### Finding the thickness of a film with (001) faces that gives MgC2 (I4/mmm) a target band gap

Goal: a band gap of 2.207 eV for MgC2 (I4/mmm), within 0.050 eV, by varying the thickness of a film with (001) faces. All runs use PBE in GPAW. The available settings are 5.6, 8.4, 11.3 and 14.1 Å. Runs at other settings are not possible.

At 8.4 Å, the first calculation gives 2.693 eV. The value is too high. With only one run the direction is unknown, so the next run probes 5.6 Å and gives 3.204 eV. Wrong direction. Switching to the other side, the run at 11.3 Å gives 2.405 eV. The direction was right but the step too short. Going further, to 14.1 Å, gives 2.227 eV. The tolerance is met, which completes the search after four runs.